Matching a target volume per atom within crystals of four elements

The question is which of 10 crystals of four elements has a volume per atom of 10.5 Å³, within 0.1 Å³. The volume per atom is calculated with PBEsol+U in the unnamed code, one candidate at a time.

The candidates are listed below together with their known mean atomic mass.

```
candidate	structure	mean atomic mass (u)
Ba2ZrSnO6	P4/mmm	58.1
Ba2ZrHfO6	P4/mmm	64.0
MgTi2GeO6	R3	28.9
Mg3Zn2CdSe6	P31m	65.8
HfTiPb2O6	P4mm	73.7
ZrHfTi2O8	I-4	41.1
Sr2HfGeO6	Fm-3m	52.2
KLaTi2O6	P4/mmm	37.0
AlInCdO4	R3m	45.5
Ba2TiPbO6	P4/mmm	62.6
```

Earlier results for crystals of four elements point to a tendency for the volume per atom to be larger when the mean atomic mass is higher, and the search makes use of this. Starting with Ba2TiPbO6, the calculation gives 14.1 Å³. That is too high, so a crystal with a lower mean atomic mass is chosen next: Sr2HfGeO6, whose mean atomic mass is 52.2 u. It gives 12.3 Å³. Following a straight line through the last two results, the target should lie at a mean atomic mass of about 41.8 u. The nearest candidate still available is ZrHfTi2O8, with 41.1 u, and it gives 10.6 Å³. The result lies within the allowed deviation from the target, and this crystal ends the search.